### Locating the pressure at which MgZrTiO5 (Cmc2_1) reaches a set density

At which pressure does the density of MgZrTiO5 (Cmc2_1) reach 4.15 g/cm³, within 0.01 g/cm³? We answer this with PET-OMat-S+D3(BJ) calculations in UPET. Calculations can be done at 0, 2, 4 and 8 GPa only, which sets the resolution of the answer.

Starting from 0 GPa, the calculation returns 4.05 g/cm³. So far the result is too low. It is known that pressure raises the density. This points to 2 GPa as the next setting, which yields 4.10 g/cm³. Drawing a straight line through the last two points gives about 4.0 GPa. The nearest setting we can use, 4 GPa, yields 4.15 g/cm³. This is within the tolerance, so the search stops here.